Calculations with PET-OMAD-S+D3(BJ) in UPET are used to find at which share of Sb replaced by P the lattice parameter c of In2SbAs (P3m1) comes to 6.97 Å, within 0.02 Å. Runs could be performed at 0, 33.3, 66.7 and 100 % and at no other settings.

At 0 %, the first run yields 7.26 Å. With the first run placed at the extreme end of the range and its result too high, the search could only move in one direction. 33.3 % was therefore tried next, giving 7.11 Å.

A straight line through the last two runs reaches the target at about 64 %. The nearest available setting is 66.7 %, which gives 6.98 Å. That result is within the tolerance, and no further runs were needed.

For reference, the following table gathers every run described above in the sequence in which it was made.

\begin{tabular}{lr}
\hline
share replaced (\%) & c (Å) \\
\hline
0 & 7.26 \\
33.3 & 7.11 \\
66.7 & 6.98 \\
\hline
\end{tabular}